Finding the pressure that gives Cd2SnTeSe2 (P3m1) the density we want

Suppose we want the density of Cd2SnTeSe2 (P3m1) to be 7.42 g/cm³, give or take 0.03 g/cm³. What pressure is needed? Calculations with PBEsol, using VASP, will tell us. Each calculation has to use one of the settings listed here: 0, 1.5, 3, 4.5 and 6 GPa.

Our first calculation is at 0 GPa. The result is 6.94 g/cm³. With the value currently too low, we can use the fact that pressure raises the density. This points us to 1.5 GPa, which gives 7.10 g/cm³.

A linear estimate from the last two runs points to about 4.5 GPa. The nearest setting we can use is 4.5 GPa, and it gives 7.40 g/cm³. The result is close enough to the target value of 7.42 g/cm³, so no further runs are needed.